**Finding the share of Ti replaced by V that gives TiB2 (P6/mmm) a chosen Poisson's ratio**

Our goal: tune the share of Ti replaced by V until the Poisson's ratio of TiB2 (P6/mmm) comes to 0.128, to within 0.003. Each run is a PET-OMAD-S calculation done in UPET. The list of possible settings is short: 0, 33.3, 66.7 and 100 %. Nothing outside that list can be run.

We begin at 100 %, which gives 0.176.

Since the first run sat at one end of the range and its value was already too high, there is only one direction left to go. So we move to 66.7 %, which gives 0.148.

If we draw a straight line through the last two points, it hits the target near 43 %. So we run at 33.3 %, the closest available setting, and get 0.128.

This result is close enough to the target of 0.128, which ends the search.